Our aim is to find the shear strain between [010] and [100] at which HfTiSi4 (Amm2) has a mean nearest-neighbour distance of 2.5262 Å, within 0.0020 Å. To this end we carry out a series of PBE calculations in VASP 6.6.1. In answering this, we are restricted to the settings at which a run can be made, namely 0, +1.2, +2.4 and +3.6 %.

The first run, at 0 %, gives 2.5373 Å. A value that is too high at an end of the range tells us which way to go, since settings exist on one side only. The next step is +1.2 %, and this run gives 2.5272 Å. This meets the target of 2.5262 Å within the tolerance, which brings the search to an end.